Target: band gap equal to 0.65 eV within 0.06 eV, among 11 crystals with the zinc-blende structure. Method PBEsol, code VASP, one candidate per run. All calculations use structures relaxed previously with PBE. The mean atomic mass of each candidate is already known:

| candidate | mean atomic mass (u) |
|---|---|
| AlP | 29.0 |
| SiGe | 50.4 |
| AlN | 20.5 |
| FeGe | 64.2 |
| AlAs | 51.0 |
| SnC | 65.4 |
| SiC | 20.0 |
| ZnTe | 96.5 |
| TiC | 29.9 |
| GeSn | 95.7 |
| InN | 64.4 |

For crystals with the zinc-blende structure, previous results show a trend: higher mean atomic mass, mostly smaller band gap. The choice of candidates follows it. The calculated band gap of AlAs, the first candidate, is 1.39 eV. That is above target. Next is SnC, with a higher mean atomic mass of 65.4 u. Result: 0.64 eV. That is close enough to 0.65 eV to be within the tolerance, so this crystal is the one sought.